Of 9 crystals of space group R3m, which reaches a Young's modulus of 79 GPa (tolerance 2 GPa)? Each candidate is calculated in turn with MACE-MPA-0+D3(BJ) in MACE. Earlier calculations give the following volume per atom for the candidates.

| candidate | volume per atom (Å³) |
|---|---|
| Al5SbAs4 | 23.8 |
| Ga4InP5 | 21.4 |
| BeSnAs2 | 22.1 |
| In8SeS7 | 27.5 |
| MnZnPCl | 22.0 |
| In4SeS3 | 27.9 |
| LiHO | 7.8 |
| ZnBe3Te3S | 21.4 |
| MgZn4O5 | 12.1 |

Earlier results for crystals of space group R3m show that a larger volume per atom mostly goes with a lower Young's modulus. This guides the choice of the next candidate.

For In4SeS3, calculated first, the result is 49 GPa. Since the value is below the target, ZnBe3Te3S follows, with its smaller volume per atom of 21.4 Å³. It gives 86 GPa. From a linear estimate the target lies at a volume per atom of about 22.6 Å³. BeSnAs2, with 22.1 Å³, comes nearest of those left and gives 80 GPa. This crystal meets the target within tolerance, found after three runs. End of search.